Using SevenNet-0 in SevenNet 0.13.0, we look for the pressure at which ZrFe3Mo3Si6 (Cmm2) has a density of 6.644 g/cm³, give or take 0.040 g/cm³. We can only run the calculation at 0, 5, 10, 15 and 20 GPa.

To begin with, we calculate at 10 GPa and get 6.827 g/cm³.
The value so far is too high. Since pressure raises the density, the next setting to try is 5 GPa, which gave 6.657 g/cm³.
That is within the tolerance, so the search stops here.